We sought the crystal among 12 films with (10-10) faces whose maximum atomic spin moment is 3.075 μB, within 0.070 μB. The maximum atomic spin moment was calculated for one candidate at a time with PBEsol in GPAW 26.7.0. Before these calculations, the structures were relaxed with PBE, which is a different method.

The table below lists the density of states near the Fermi level of each candidate, taken from earlier calculations.

```
candidate            crystal structure                     film  DOS within 0.2 eV of the Fermi level (states/eV per atom)
NbMnAs2(10-10)                       –   9 Å, As at the surface                                                       0.76
Co(10-10)                          hcp                    8.6 Å                                                       1.00
Nb3Mn3As4P2(10-10)                   –    9 Å, P at the surface                                                       0.75
FePt(10-10)                       R-3m                    3.9 Å                                                       0.97
Ta4V2C3(10-10)                       –    8 Å, V at the surface                                                       0.72
Nb3Mn3Bi2As4(10-10)                  –   9 Å, Bi at the surface                                                       0.78
MnSb(10-10)                  NiAs type                   10.6 Å                                                       0.56
Mn3Bi2As(10-10)                      –  11 Å, As at the surface                                                       0.48
CoCu(10-10)                  NiAs type                    8.6 Å                                                       1.01
Mn3Bi2P(10-10)                       –   11 Å, P at the surface                                                       0.51
Nb3Mn3Sn2As4(10-10)                  –   9 Å, Sn at the surface                                                       0.86
Co4Rh(10-10)                         –  11 Å, Rh at the surface                                                       1.02
```

Among films with (10-10) faces, a higher density of states near the Fermi level mostly goes with a smaller maximum atomic spin moment, according to earlier results. We use this to guide the search.

The first candidate was NbMnAs2(10-10), with a maximum atomic spin moment of 3.270 μB. To lower the result, the next candidate needed a higher density of states near the Fermi level. Nb3Mn3Bi2As4(10-10), with 0.78 states/eV per atom, gave 3.343 μB. With Nb3Mn3Bi2As4(10-10), the result moved away from the target. This shows that the density of states near the Fermi level is not the whole story. With the result above the target, we turned to Nb3Mn3Sn2As4(10-10), whose density of states near the Fermi level of 0.86 states/eV per atom is higher. It yielded 3.230 μB. A linear estimate based on the last two results points to a density of states near the Fermi level of about 0.97 states/eV per atom. The next candidate was therefore FePt(10-10), at 0.97 states/eV per atom, which gave 3.096 μB. It is therefore the crystal that was looked for. The search required four runs.